Selecting from crystals of two elements by mean nearest-neighbour distance

This search covers 10 crystals of two elements and targets a mean nearest-neighbour distance of 2.5479 Å within 0.0400 Å. The mean nearest-neighbour distance is calculated for each candidate in turn, with revPBE in ABINIT.

For all candidates, the mean atomic mass is known in advance:

```
candidate,mean atomic mass (u)
Mg3Sb2 (P-3m1),63.29
VN (WC type),32.47
InP (zinc blende),72.90
Si5C3 (P-43m),22.06
CeZr3 (Cu3Au type),103.45
InP (wurtzite),72.90
Y2O3 (P6/mmm),45.16
SiO2 (Fd-3m),20.03
GaP (rock salt),50.35
Li2O (antifluorite),9.96
```

Among crystals of two elements, a higher mean atomic mass has mostly gone with a larger mean nearest-neighbour distance in earlier results. We use this to pick candidates.

Starting with Mg3Sb2, we obtain a mean nearest-neighbour distance of 2.9259 Å. To bring the value down, the search moves to a lower mean atomic mass and takes Y2O3 (45.16 u), which gives 2.3100 Å. Fitting a straight line to the last two results gives a mean atomic mass near 52.16 u. Running GaP, at 50.35 u, yields 2.5962 Å. The search closes here with no crystal found. Based on the results and the search rule, the wanted crystal should have a mean atomic mass between 45.16 u and 50.35 u. No remaining candidate lies there, and the nearest value came from GaP, with 2.5962 Å.